# Setting pressure for a target lattice parameter b in InCuBr4 (C2/m)

Which pressure gives InCuBr4 (C2/m) a lattice parameter b of 3.8409 Å? The tolerance is 0.0030 Å. Runs with PBE+D3(BJ) in VASP 6.6.1 settle this. The permitted settings are 0, 0.5, 1, 1.5 and 2 GPa. Runs at other settings are not possible.

The search starts at 0 GPa. The value there is 3.8895 Å. The result up to now is too high. The relevant fact is that pressure usually shortens the lattice parameters. This points toward 0.5 GPa. At 0.5 GPa the value is 3.8734 Å.

Drawing a straight line through the last two results gives about 1.51 GPa. The closest setting available is 1.5 GPa. It yields 3.8426 Å. This lies within the tolerance, and the search ends.